Sought here is the pressure that gives Ru (hcp) a density of 12.81 g/cm³ within 0.02 g/cm³. The values come from PBEsol in SIESTA 5.4.2. Sampling is restricted to 0, 2.5, 5, 7.5 and 10 GPa, with nothing in between.

With 0 GPa as the starting point, the value is 12.55 g/cm³. It is known that pressure raises the density. With the current value too low, that points to 2.5 GPa, and the run there gives 12.64 g/cm³.

Following a straight line through the last two runs leads to about 7.2 GPa. At 7.5 GPa, nearest to that, the result is 12.80 g/cm³. This falls within the tolerance, so the search for 12.81 g/cm³ ends with three runs.

All runs described above are listed below in the order in which they were made.

| pressure (GPa) | density (g/cm³) |
|---|---|
| 0 | 12.55 |
| 2.5 | 12.64 |
| 7.5 | 12.80 |